## Finding the strain along [001] under uniaxial stress that gives ScNbO4 (P2/c) a target transverse strain

The question here is at which strain along [001] under uniaxial stress the transverse strain of ScNbO4 (P2/c) reaches 0.600 %, within 0.060 %, and we answer it with MACE-MPA-0+D3(BJ) calculations in MACE. Only the settings -2, -1, +1 and +2 % are available for runs, so the search is limited to these.

At -1 %, the first calculation yields 0.299 %. Our current value is too low. Physics points the way here: a crystal that is stretched in one direction usually shrinks across it. Following that, we moved to -2 % and obtained 0.605 %.

With that, the result sits within the tolerance of the target, and the search closes after two runs. An interpolation between the runs places the exact value of 0.600 % at about -1.98 %.